## Screening crystals of four elements for a given Young's modulus

I looked for a crystal among 10 crystals of four elements with a Young's modulus of 41.1 GPa, within 10.0 GPa, calculating the Young's modulus for one candidate at a time with PBEsol in GPAW. The table below gives the mean nearest-neighbour distance of every candidate, taken from earlier calculations.

```
candidate	mean nearest-neighbour distance (Å)
KLiCdTe2 (I-4m2)	3.0146
Cs2Mg2I3Br3 (P-6m2)	2.9961
BeFeNiSi (F-43m)	2.3233
MgZnHF3 (Cmcm)	1.8553
ZrHfSiC (P4/mmm)	2.5012
GaInSeS (Pmn2_1)	2.4551
LiVCu2S4 (P-42m)	2.2447
Cu4SiGeTe6 (Cm)	2.5314
Cs2Mg2SbP (P4mm)	3.0499
Nb4Co4SiGe3 (P-43m)	2.4290
```

For crystals of four elements, earlier calculations show that the Young's modulus mostly falls as the mean nearest-neighbour distance rises: a larger mean nearest-neighbour distance usually comes with a lower Young's modulus. This guided my choice.

The Young's modulus of GaInSeS, the first candidate, is 58.7 GPa. Since the result exceeds the target, the next candidate has a larger mean nearest-neighbour distance. I took ZrHfSiC (2.5012 Å) and obtained 238.7 GPa. The result of ZrHfSiC departs from the expected trend and moves away from the target, so more than the mean nearest-neighbour distance is involved. The search went on. Since the result exceeds the target, the next candidate has a larger mean nearest-neighbour distance. I took Cs2Mg2SbP (3.0499 Å) and obtained 37.4 GPa. This crystal is therefore the one I was looking for.